Among 11 crystals that contain sulfur, we look for one whose minimum direct gap equals 1.861 eV, within 0.100 eV, calculating one candidate after another with revPBE in Elk. A relaxation with PBEsol precedes these calculations and supplies the crystal structures.

The mean atomic mass of each candidate is already known and appears in the table below.

```json
[
  {"candidate": "CaMgS2", "structure": "R-3m", "mean atomic mass (u)": 32},
  {"candidate": "BaMgS2", "structure": "R-3m", "mean atomic mass (u)": 56},
  {"candidate": "MgPb2SeS2", "structure": "P-3m1", "mean atomic mass (u)": 97},
  {"candidate": "CdPb2SeS2", "structure": "P-3m1", "mean atomic mass (u)": 112},
  {"candidate": "RbBiS2", "structure": "R-3m", "mean atomic mass (u)": 90},
  {"candidate": "KBiS2", "structure": "R-3m", "mean atomic mass (u)": 78},
  {"candidate": "LiInS2", "structure": "Pmmm", "mean atomic mass (u)": 46},
  {"candidate": "K2S", "structure": "antifluorite", "mean atomic mass (u)": 37},
  {"candidate": "TlBiS2", "structure": "R-3m", "mean atomic mass (u)": 119},
  {"candidate": "MgCdSeS", "structure": "R3m", "mean atomic mass (u)": 62},
  {"candidate": "SrMgS2", "structure": "R-3m", "mean atomic mass (u)": 44}
]
```

Among crystals that contain sulfur, a higher mean atomic mass mostly goes with a smaller minimum direct gap, according to earlier results. The search uses this to choose among the candidates.

For the first candidate, MgPb2SeS2, the calculation yields a minimum direct gap of 0.858 eV. To bring the result up toward the target, we choose a lower mean atomic mass: KBiS2 with 78 u, giving 1.871 eV. With 1.871 eV, KBiS2 falls within the tolerance, and the search stops after two runs.